# Screening of films that contain tin for a given electron affinity

Which of 16 films that contain tin has an electron affinity of 6.3 eV, within 0.2 eV? Candidates are run in turn with PBEsol in VASP 6.6.1. The mean nearest-neighbour distance of each candidate is known from earlier calculations and is listed below.

```
candidate,crystal structure,film,mean nearest-neighbour distance (Å)
Na2CdSnSe4(010),C2/m,8.0 Å,2.66
Mg2Sn(110),antifluorite,4.8 Å,2.88
BaSrSnO4(001),–,"13 Å, Sr at the surface",2.23
PbSnS2(110),P4/mmm,8.8 Å,2.80
Ag3SnP7(010),P2_1/m,11.0 Å,2.27
HfSnO4(010),P2_1/m,3.4 Å,1.98
GeSnSb2Te3Se2(010),Cm,5.9 Å,2.69
SrSnO2(010),P2_1/m,8.9 Å,2.14
Sn2TeSe(11-20),R-3m,4.3 Å,2.79
GeSnO4(001),P2_1/c,10.2 Å,1.88
Si2Ge2SnC(100),Imm2,3.6 Å,2.13
GeSnS2(010),Cm,7.7 Å,2.50
MgSnAs2(110),I-42d,8.6 Å,2.58
Sn4PbSe5(110),I4/mmm,6.0 Å,2.74
VSnO4(100),Cmmm,6.5 Å,1.88
SnGeSiC(11-20),P3m1,7.4 Å,2.05
```

For films that contain tin, earlier results link a larger mean nearest-neighbour distance to a mostly smaller electron affinity. The next candidate is chosen on that basis.

First candidate: Ag3SnP7(010). Calculated electron affinity: 5.0 eV. Too low. Moving to a smaller mean nearest-neighbour distance, GeSnO4(001) (1.88 Å) is calculated and yields 6.3 eV. That matches the target of 6.3 eV, so this crystal is the one sought. The search is complete after two runs.